Calculations with PET-OMat-S in UPET 0.3.1 were used to find the biaxial strain in the (001) plane that brought the volume per atom of HfTiCN (P4/mmm) to 11.35 Å³, within 0.03 Å³. The runs were limited to -1, 0, +1 and +2 %. No other settings were possible.

The series began at 0 %, with a result of 11.17 Å³. Since the value was too low and stretching a crystal usually gives it more volume, the setting was moved to +2 %. That run gave 11.53 Å³. The last two results, joined by a straight line, put the target near +1.0 %. The next run was at +1 %, the closest available, and gave 11.35 Å³. The search ended here, since the result was inside the tolerance. Total: three runs.